# Crystals that contain magnesium with a specified minimum direct gap

Among 13 crystals that contain magnesium, a crystal is sought whose minimum direct gap is 2.40 eV ± 0.10 eV. Candidates are calculated one by one with PBE in GPAW 26.7.0.

The mean atomic mass of each candidate, known beforehand, is given in the table.

```
candidate    structure  mean atomic mass (u)
MgTiO3            Pnma                    24
Mg6ZnCdO8         C2/m                    28
MgZn5Cd2Se8       P3m1                    75
MgHfIn2O6        P-6m2                    53
Mg2ZnCdO4       P4/mmm                    36
MgZnSi2O6           R3                    24
MgZrB2O6           R-3                    23
Ca2MgZn3O6          R3                    33
MgTe            P6_422                    76
CaMg2N2          P-3m1                    23
MgZrO3              Cm                    33
Mg3As2           P-3m1                    45
MgSeO4            Cmcm                    28
```

Rule from earlier results, limited to crystals that contain magnesium: a higher mean atomic mass mostly goes with a smaller minimum direct gap. This rule guides the choice.

MgHfIn2O6 is calculated first. Its minimum direct gap is 0.37 eV. Since the value lies below the target, MgZrB2O6 is chosen for its lower mean atomic mass of 23 u. It yields 4.30 eV. From a straight line through the two latest results, the mean atomic mass sought is about 38 u, so Mg2ZnCdO4, whose mean atomic mass of 36 u is nearest among those remaining, is calculated next. It gives 2.07 eV. Too low. Next: Ca2MgZn3O6, with a lower mean atomic mass (33 u). Result: 1.73 eV. The result for Ca2MgZn3O6 does not follow the rule of thumb and moves away from the target. The mean atomic mass alone does not govern the outcome. The search continues. Since the value lies below the target, MgTiO3 is chosen for its lower mean atomic mass of 24 u. It yields 2.44 eV. The tolerance is met, and this crystal is the one looked for. The search took five runs.